Our question: at what pressure does the lattice parameter a of Ni (I4/mmm) reach 2.868 Å, within 0.002 Å? We answer it with AM05 calculations in VASP 6.6.1. The answer must come from the settings we can actually run. Those are 0, 2, 4 and 8 GPa, and only those.

Run one, at 0 GPa, gives 2.888 Å. So far the value is too high. Since pressure usually shortens the lattice parameters, the search moves to 4 GPa. That run gives 2.869 Å. That meets the tolerance. No further runs are needed.